For NiGe (Pnma), which thickness of a film with (010) faces brings the surface energy to 1.37 J/m²? We accept a result within 0.01 J/m². Calculations are done with PBE, using the unnamed plane-wave code. The setting is limited to a fixed set. It can take 3.5, 5.2, 7 and 8.7 Å, and nothing in between.

Starting at 3.5 Å gives 1.16 J/m². As the first run was made at an end of the range and fell short, there is just one direction left to explore. Trying 5.2 Å gives 1.37 J/m². The result lies within the tolerance, so the search is over.